## Control of lattice parameter c in SnS (Pnma) by share of Sn replaced by In

At which share of Sn replaced by In does the lattice parameter c of SnS (Pnma) reach 4.156 Å, within 0.008 Å? This is answered by calculations with rev-vdW-DF2 in VASP 6.6.1. Only the settings 0, 6.25, 12.5 and 25 % can be computed.

The search starts at 0 %. The result there is 4.318 Å. An extreme setting was used first, and the value it produced is above the target. Because no setting lies further out, the search proceeds inward to 12.5 %, which gives 4.248 Å. From a linear estimate based on the last two runs, the target should be reached at roughly 28.9 %. The nearest available setting is 25 %, so the next run is made there. It gives 4.160 Å. This meets the target of 4.156 Å within the tolerance. The search is complete.

For reference, the runs described so far are listed below in chronological order.

| share replaced (%) | c (Å) |
|---|---|
| 0 | 4.318 |
| 12.5 | 4.248 |
| 25 | 4.160 |